For GeSn4 (R-3m), the question was which strain along [010] under uniaxial stress would bring the volume per atom to 31.704 Å³, within 0.020 Å³. Runs with GFN1-xTB in tblite were made to settle it. Calculations were limited to the settings -1.2, 0, +1.2 and +2.4 %.

Starting at 0 %, we found 31.832 Å³.

At this stage the value was too high. It is known that stretching a crystal usually gives it more volume. The search therefore continued with −1.2 %, and the result was 31.713 Å³.

The value was within the tolerance of the target, which ended the search.